Runs with PBEsol in VASP are used to determine the share of Se replaced by Te at which MgSe (rock salt) has a bulk modulus of 50.69 GPa, within 0.70 GPa. The settings open to calculation are limited to 0, 16.7, 66.7, 83.3 and 100 %.

At 0 %, the first calculation gives 65.19 GPa. With the first result too high at an end of the range, only one side of the settings was left to try. Setting 16.7 % came next and yielded 61.77 GPa. A linear estimate from the last two runs puts the target at roughly 71 %. The closest setting available is 66.7 %, and it gives 54.15 GPa. A straight line through the last two runs reaches the target at about 89 %. The nearest available setting is 83.3 %, which gives 52.07 GPa. The last two runs, joined by a straight line, reach the target at approximately 94 %. The next run is therefore at 100 %, which gives 50.40 GPa. As this is within the tolerance around the target, the search ends.